Here the question is which of 9 crystals of space group R3m reaches a mean nearest-neighbour distance of 2.50 Å within 0.02 Å, answered by calculating one candidate at a time with PBEsol in Quantum ESPRESSO 7.5. Each candidate's mean atomic mass, known before the search, is shown below.

```
candidate   mean atomic mass (u)
ZnHg4Te5                     151
Ga5As3P2                      64
Zr3VC2N2                      47
ZnCd7Te4S4                    93
Zr2HfTi2N5                    53
Si5Ge3Sn2                     60
CaZnTeSe                      78
AlGa2In2P5                    55
YScN2                         40
```

Since, for crystals of space group R3m, a higher mean atomic mass has mostly been found together with a larger mean nearest-neighbour distance, this trend served as a guide for the choice.

Calculation starts with ZnHg4Te5, which gives 2.77 Å. Too high. A crystal with a lower mean atomic mass is chosen, CaZnTeSe (78 u), and gives 2.59 Å. From a straight line through the two most recent results, the target corresponds to a mean atomic mass of roughly 42 u. The nearest remaining candidate, YScN2 (40 u), gives 2.13 Å. Joining the last two results by a straight line gives an estimated mean atomic mass of about 71 u, and Ga5As3P2, with 64 u, is the closest candidate left. Its result is 2.39 Å. Based on the results so far and the rule guiding the search, the sought crystal should have a mean atomic mass between 64 u and 78 u. None of the untried candidates falls in this interval, so the search ended without a match after four runs. The closest result was that of CaZnTeSe, at 2.59 Å.